VASP 6.6.1 calculations with PBEsol guide the search. The target is a mean nearest-neighbour distance of 3.0010 Å for CaMg2Bi2 (P-3m1), within 0.0020 Å. We vary the biaxial strain in the (0001) plane. We restrict the search to the settings we can compute, which are -0.5, 0, +0.5 and +1 %.

We start at -0.5 %. The result is 2.9779 Å. Our current result is too low. Because stretching a crystal usually moves its atoms apart, we choose 0 % next. That run gives 2.9873 Å. We draw a straight line through the last two results. It hits the target near +0.73 %. We run at +0.5 %, the closest setting, and get 2.9968 Å. The direction is right, the step too short. At +1 % the result is 3.0064 Å. The target of 3.0010 Å sits between the results of +0.5 % and +1 %, two adjacent settings. Neither is close enough. So the search stops here. The nearer one is +0.5 %, which gives 2.9968 Å. A straight line between them meets the target at about +0.72 %.